Selection of a crystal by band gap from crystals with the zinc-blende structure

The task was to identify which of 8 crystals with the zinc-blende structure has a band gap of 4.50 eV within 0.10 eV. The band gap was computed successively for individual candidates with PBE+D3(BJ) in the unnamed code. The following table gives the volume per atom of the candidates, taken from earlier calculations.

| candidate | volume per atom (Å³) |
|---|---|
| AgI | 34.33 |
| CdTe | 34.60 |
| InAs | 28.54 |
| AlN | 10.45 |
| BAs | 13.51 |
| CuI | 26.62 |
| BN | 5.86 |
| BP | 11.44 |

For crystals with the zinc-blende structure, earlier results indicate that the band gap is mostly smaller where the volume per atom is larger. The search made use of this relation. We began with BP, for which the band gap is 1.22 eV. The value lies below the target. The next candidate, BN, has a smaller volume per atom of 5.86 Å³ and gives 4.47 eV. This crystal thus satisfies the target of 4.50 eV within the tolerance and is the one sought.